Aim of this experiment: find the pressure that brings the mean nearest-neighbour distance of GaInTe2 (I4/mcm) to 2.808 Å (tolerance 0.003 Å). Method: r2SCAN, as implemented in VASP 6.6.1. The runs can only be carried out at the following settings: 0, 1, 2 and 4 GPa.

The starting point is 2 GPa, with a result of 2.817 Å. Known from physics: pressure usually brings the atoms closer together. With the current value too high, the search moves to 4 GPa and obtains 2.800 Å. Between 2 GPa and 4 GPa there is no further setting to try. Their results bracket the target of 2.808 Å, but neither lies within the tolerance, so the search stops here. We report 4 GPa as the closest, with 2.800 Å, and note that a linear interpolation places the target at about 3.1 GPa.